The aim is to find the biaxial strain in the (001) plane at which Zn8Te3Se3S2 (Pm) has a minimum direct gap of 1.73 eV, to within 0.02 eV. I use PBE0@PBE in GPAW. The crystal structures were relaxed beforehand with PBE. The settings I can compute are limited to -4.5, -3, -1.5 and 0 %.

At 0 %, the result is 2.04 eV. My first run used the setting at one end of the range, and its result came out too high. That leaves only settings on one side, so I ran −3 % next, which gives 1.88 eV. Drawing a straight line through the last two results puts the target near −5.8 %. At −4.5 %, the nearest setting, I obtain 1.74 eV. That is within the tolerance, so the search ends here.